Crystals that contain nitrogen: finding a crystal by its volume per atom

The question: which of 12 crystals that contain nitrogen has a volume per atom of 10.3 Å³, within 0.1 Å³? The volume per atom is calculated with r2SCAN+rVV10 in VASP, for one candidate at a time.

The mean atomic mass of each candidate is known in advance. Here it is.

```
candidate          mean atomic mass (u)
AlN (wurtzite)                    20.49
GaN (CsCl type)                   41.87
AlN (rock salt)                   20.49
Al2GaN3 (Imm2)                    27.62
HfN (CsCl type)                   96.25
CaIrN2 (R-3m)                     65.08
BN (Fmm2)                         12.41
AlN (zinc blende)                 20.49
LaN (CsCl type)                   76.46
GaN (zinc blende)                 41.87
BN (wurtzite)                     12.41
TaN (rock salt)                   97.48
```

Earlier work on crystals that contain nitrogen helps here. In those crystals, the volume per atom mostly rises as the mean atomic mass rises. So we pick candidates accordingly.

HfN comes first. Its volume per atom is 10.9 Å³.

That is too high. So we pick a crystal with a lower mean atomic mass: LaN, whose mean atomic mass is 76.46 u. It gives 15.7 Å³.

Against the rule of thumb, LaN takes us further from the target. The mean atomic mass is clearly not the only factor. We keep going. A lower mean atomic mass should bring the value down. So we try BN (Fmm2), at 12.41 u. The result is 8.9 Å³.

Drawing a straight line through the last two results suggests a mean atomic mass of about 25.60 u. Next is Al2GaN3, which comes nearest with 27.62 u. It returns 10.7 Å³.

Too high. The next candidate should have a lower mean atomic mass. We take AlN (wurtzite) (20.49 u), which gives 10.3 Å³.

This crystal meets the target of 10.3 Å³. The search is complete.